For ReSnTe2Se2 (Pm) we search for the pressure that gives a density of 8.478 g/cm³ within 0.040 g/cm³. Each run is a rev-vdW-DF2 calculation in VASP. Only 0, 1.5, 3 and 4.5 GPa are available as settings for a run.

At 0 GPa the result is 7.777 g/cm³.

Our last value was too low, and since pressure raises the density, we know where to look next. The run at 3 GPa gives 8.285 g/cm³.

From the last two runs, a straight line predicts the target at roughly 4.1 GPa. The nearest setting on offer is 4.5 GPa. It yields 8.481 g/cm³.

That meets the target of 8.478 g/cm³ within the tolerance, so no further runs are needed.